Searching crystals of space group I-4 for a crystal with a chosen band gap

This search aims to find which of 9 crystals of space group I-4 reaches a band gap of 1.39 eV, to within 0.08 eV. The calculations use PBE+D3 in SIESTA, one crystal after another. Each candidate's mean nearest-neighbour distance has been calculated before, and those values are collected below.

| candidate | mean nearest-neighbour distance (Å) |
|---|---|
| Ga2CdS4 | 2.352 |
| Ga5AsP4 | 2.395 |
| ZnGa2Te4 | 2.663 |
| AlGa4As5 | 2.479 |
| SiGe5Sn2 | 2.519 |
| LiH2N | 1.303 |
| AlGa4Sb5 | 2.684 |
| AlGaAg2Te4 | 2.682 |
| Ga2CdSe4 | 2.489 |

Earlier results for crystals of space group I-4 offer a useful guide: among them, a larger mean nearest-neighbour distance mostly goes with a smaller band gap. That pattern shapes the choice of which candidate to try.

1. First in line is LiH2N, with a calculated band gap of 3.36 eV.
2. The value lies above the target. A larger mean nearest-neighbour distance is needed, and Ga2CdS4, with 2.352 Å, gives 2.26 eV.
3. That is too high, so the next candidate should have a larger mean nearest-neighbour distance: AlGa4Sb5, with 2.684 Å. It gives 0.18 eV.
4. Following a straight line through the last two points leads to a mean nearest-neighbour distance of about 2.491 Å. The best match left is Ga2CdSe4, with 2.489 Å, and the calculation returns 1.40 eV.

That falls inside the tolerance, so this is the crystal the search set out to find.